# Search among crystals of space group I-4m2 for a target elastic constant C33

Among 17 crystals of space group I-4m2, a crystal is sought whose elastic constant C33 is 60 GPa, within 9 GPa. Each candidate is calculated in turn with LDA, using GPAW 26.7.0. Values of volume per atom from prior calculations are available for all candidates:

```
candidate   volume per atom (Å³)
Sc2SeO2                   15.353
MgHg2Te3                  32.864
GaB2SbAs2                 17.488
Al2InAs2P                 23.034
ZrGeO4                    12.065
AlGa2AsP2                 20.800
TiSi2C3                   10.995
In3SbAs2                  29.214
AlGa2P2N                  16.810
CdHg2S3                   24.378
Zn2CdS3                   20.104
MgCd2Te2S                 29.218
Mg2CdS3                   22.447
BeCd2Se3                  23.115
Si2Ge3Sn                  22.973
GaIn2SbAs2                27.350
MgZn2Se3                  22.691
```

For crystals of space group I-4m2, previous results indicate that the elastic constant C33 is mostly lower where the volume per atom is larger. Candidates are chosen accordingly.

For the first candidate, MgZn2Se3, the elastic constant C33 is found to be 87 GPa.

As the value is above the target, CdHg2S3 is tried next, having a larger volume per atom (24.378 Å³). It yields 79 GPa.

By a linear estimate from the last two results, the target corresponds to a volume per atom of about 28.385 Å³. The nearest remaining candidate is In3SbAs2, at 29.214 Å³. It gives 78 GPa.

This is too high, so a crystal with a larger volume per atom is taken next: MgCd2Te2S, whose volume per atom is 29.218 Å³. It gives 60 GPa.

This matches the target of 60 GPa within the tolerance, so the search is complete.